One at a time, 12 sheets that contain bismuth are examined with PBEsol in SIESTA to find a crystal whose ionisation energy comes to 7.67 eV, within 0.10 eV.

Earlier calculations provide the mean nearest-neighbour distance of each candidate, as listed below.

```
candidate    mean nearest-neighbour distance (Å)
BiBr3                                      2.889
Bi2S3                                      2.792
GeBiSbTe3Se                                2.969
Bi2Te2S                                    2.913
BiCl3                                      2.744
BiI3                                       3.094
Bi2TeSe2                                   2.956
BiClO                                      2.576
BiSb3Te4Se2                                2.994
BiSb3Te6                                   3.034
BiSb3Se6                                   2.838
Bi3SbTe6                                   3.068
```

Earlier results for sheets that contain bismuth show that those with a larger mean nearest-neighbour distance mostly have a lower ionisation energy, and this guides the choice among the candidates. Calculated first, Bi2Te2S has an ionisation energy of 5.76 eV. The last result lies below the target, which points to a crystal with a smaller mean nearest-neighbour distance. BiCl3, at 2.744 Å, produces 7.68 eV. This crystal is therefore the one sought, and the search ends here.